### Identifying which of the crystals that contain zinc meets a set mean nearest-neighbour distance

Calculations with rev-vdW-DF2 in VASP 6.6.1 were run on one candidate at a time to find which of 11 crystals that contain zinc had a mean nearest-neighbour distance of 2.501 Å, within 0.030 Å. Each candidate is listed below with its mean atomic mass, which was known before the search.

| candidate | mean atomic mass (u) |
|---|---|
| ZnSnO2 (P-6m2) | 54.02 |
| ZnCuSn6O8 (I4mm) | 60.57 |
| YZn (CsCl type) | 77.14 |
| ZnSnS2 (Imma) | 62.05 |
| Zn3CdO4 (Cmm2) | 46.57 |
| MgZn2CdO4 (P4mm) | 41.43 |
| ZnPb4Se4S (I4mm) | 124.21 |
| ZnGa2S4 (R3m) | 47.58 |
| ZnPbSeS (Amm2) | 95.90 |
| ZnGa2GeO6 (P-6m2) | 37.34 |
| Zn3CdCl8 (R-3m) | 49.35 |

For crystals that contain zinc, earlier results indicated that mean nearest-neighbour distance mostly rose with mean atomic mass, with a higher mean atomic mass giving a larger mean nearest-neighbour distance. Candidates were chosen accordingly.

The search began with Zn3CdO4, whose mean nearest-neighbour distance came out as 2.186 Å. Being too low, the value called for a crystal with a higher mean atomic mass. YZn, at 77.14 u, was chosen and gave 3.072 Å. The last two results, joined by a straight line, suggested a mean atomic mass of about 57.44 u. The next run was therefore for ZnCuSn6O8, at 60.57 u, and gave 2.141 Å. A straight line through the last two results gave about 66.98 u for the mean atomic mass at the target. The candidate left closest to this was ZnSnS2, at 62.05 u, and it gave 2.496 Å. This crystal was accepted as the one sought, which ended the search.